For Si3Ge3N8 (P-6), we vary the share of Si replaced by Sn until the band gap matches 0.765 eV to within 0.100 eV, calculated with PBEsol in VASP. Only the settings 0, 33.3, 66.7 and 100 % are admissible for the calculations.

A first calculation at 33.3 % returns 2.091 eV. With the result above the target and only one point available, a run at 0 % tests the direction. It returns 3.040 eV.

Drawing a straight line through the last two results points to about 80 %. The run at 66.7 %, closest to this, gives 1.346 eV. A straight line through the last two runs reaches the target at about 90 %. The nearest available setting, 100 %, gives 0.733 eV. This lies within the tolerance, and the search ends after four runs.